# Screening crystals that contain molybdenum by density of states near the Fermi level

Using PBEsol in VASP 6.6.1, we go through 10 crystals that contain molybdenum one at a time, looking for a density of states near the Fermi level of 0.42 states/eV per atom within 0.03 states/eV per atom. Earlier calculations give us the mean nearest-neighbour distance of every candidate, listed below.

```
candidate          mean nearest-neighbour distance (Å)
Li4MoH4 (I4/m)                                    1.83
K2HfMoO6 (P4/mmm)                                 2.12
CrMoN3F3 (Cm)                                     1.77
VMo2Si2N5 (R3m)                                   1.98
MoB (I4_1/amd)                                    2.08
ScCrMo2 (P2/m)                                    2.64
ZrMoCN (P-3m1)                                    2.22
Ta3NbMo4 (P4/mmm)                                 2.77
Co2IrMo (P4/mmm)                                  2.58
TiMoSi3Ge (Amm2)                                  2.62
```

The choice is guided by earlier results for crystals that contain molybdenum, in which those with a larger mean nearest-neighbour distance mostly have a higher density of states near the Fermi level.

We begin with ZrMoCN, which gives 0.58 states/eV per atom. Too high, so we move to a smaller mean nearest-neighbour distance and try VMo2Si2N5 (1.98 Å), which gives 0.44 states/eV per atom. This is the crystal we were looking for, found after two runs.